To find the strain along [001] under uniaxial stress that brings the volume per atom of Ti4NiPt3Si8 (Pm) to 15.39 Å³ (within 0.01 Å³), I ran a series of PET-OMat-S calculations with UPET 0.3.1. Only the following settings are available for the runs: -2, -1, 0, +1 and +2 %.

The run at 0 % is the starting point, and it yields 15.35 Å³. At this point the result is too low. The physics helps here: stretching a crystal usually gives it more volume. So +2 % is the sensible next step, and it returns 15.43 Å³.

A straight line through the last two runs reaches the target at about +1.0 %. The nearest available setting is +1 %, which gives 15.39 Å³. That is within the tolerance, so the search stops here.